Calculations with PBEsol in VASP show at which strain along [001] under uniaxial stress the maximum zone-centre phonon frequency without LO shift of Si3SnO8 (P2/m) comes to 924 cm⁻¹, within 1 cm⁻¹. The available settings are -1.5, -0.75, 0, +0.75 and +1.5 %. No others can be used.

The first run, at 0 %, gives 917 cm⁻¹.

This is too low. One run does not show which way to go. So a second run is made at -0.75 %. It gives 920 cm⁻¹.

The last two runs suggest, on a straight line, about -1.75 %. So the next run is at -1.5 %, the nearest setting. It gives 924 cm⁻¹.

The value falls within the tolerance. The search took three runs in all.